Goal: among 8 crystals of space group P6_3mc, find one with a lattice parameter a of 3.0700 Å, within 0.0600 Å. Lattice parameter a is calculated one candidate at a time with PW91 in SIESTA 5.4.2.

Mean atomic mass, already available, per candidate:

| candidate | mean atomic mass (u) |
|---|---|
| CdS | 72.2 |
| SiC | 20.0 |
| LuCdGe | 120.0 |
| TiRuWC | 86.2 |
| TiAlWC | 67.7 |
| LuAuGe | 148.2 |
| LuPdGe | 118.0 |
| Al2GaN3 | 27.6 |

Earlier results on crystals of space group P6_3mc show a trend: where mean atomic mass is higher, lattice parameter a is mostly larger. Candidates are chosen with this in mind.

The first crystal calculated is CdS, with a lattice parameter a of 4.2096 Å. Result too high. Next candidate SiC, mean atomic mass 20.0 u, lower than before. Result 3.1094 Å. This crystal meets the target within tolerance. The search stops here.